The task: find among 11 crystals of three elements one whose band gap is 2.88 eV, within 0.20 eV. I worked through the candidates one at a time with RPBE in GPAW. Before these calculations, I had relaxed the crystal structures with PBE. The table gives the mean atomic mass of each candidate, which I knew beforehand:

| candidate | structure | mean atomic mass (u) |
|---|---|---|
| LaLuO3 | P3m1 | 72 |
| HfSi2O6 | C222 | 37 |
| Fe2NiPt3 | P2/m | 126 |
| TiAgRu2 | Heusler | 89 |
| PbZrO3 | P4mm | 69 |
| LaAgO2 | P-6m2 | 70 |
| CaTiO3 | cubic perovskite | 27 |
| Si3Ge3N8 | R3 | 30 |
| YGa3O6 | R3 | 39 |
| TiSi3O8 | C2 | 22 |
| Fe4PdPt3 | Cmmm | 114 |

Among crystals of three elements, earlier results suggest that a higher mean atomic mass mostly goes with a smaller band gap. That gave me a way to choose.

I started with TiAgRu2, which gives 0.00 eV. Since the value is too low, I chose HfSi2O6, with a mean atomic mass of 37 u, which is lower. The result is 5.12 eV. The linear estimate from the last two results is a mean atomic mass of about 60 u. PbZrO3, with 69 u, is nearest among those left and gives 2.28 eV. That is too low, so next comes a crystal with a lower mean atomic mass: YGa3O6, with 39 u. It gives 2.74 eV. That value is what I was looking for, so the search ends with this crystal.